Runs with PBE in VASP search for the biaxial strain in the (001) plane that brings the density of In3SbAsP (Imm2) to 5.091 g/cm³, within 0.005 g/cm³. The available settings are -0.75, 0, +0.75 and +1.5 %, and nothing in between can be run.

Starting at 0 % yields 5.156 g/cm³.

Current value: too high. It is known that stretching a crystal usually lowers its density. Accordingly, +0.75 % comes next and gives 5.121 g/cm³.

Drawing a straight line through the last two results puts the target at about +1.39 %. The run at +1.5 %, the nearest setting, gives 5.088 g/cm³.

That is within the tolerance of the target, so the search ends.